Adjusting the share of Bi replaced by Y until Bi2SeO2 (I4/mmm) has the wanted lattice parameter a

The task is to find the share of Bi replaced by Y at which Bi2SeO2 (I4/mmm) has a lattice parameter a of 3.8104 Å, within 0.0040 Å. I use r2SCAN+rVV10 calculations in the unnamed plane-wave code for it. I can run the calculations at 0, 25, 50, 75 and 100 % and at no other settings.

At 50 %, the first run comes out at 3.8460 Å. That is too high, and one run does not tell me which way to go, so I make a second run at 75 %. It gives 3.8224 Å. The last step goes the right way but not far enough, so I move on to 100 %. It gives 3.8076 Å. It falls within the tolerance, which ends the search after three runs. Interpolating between the runs, exactly 3.8104 Å would come at about 95.3 %.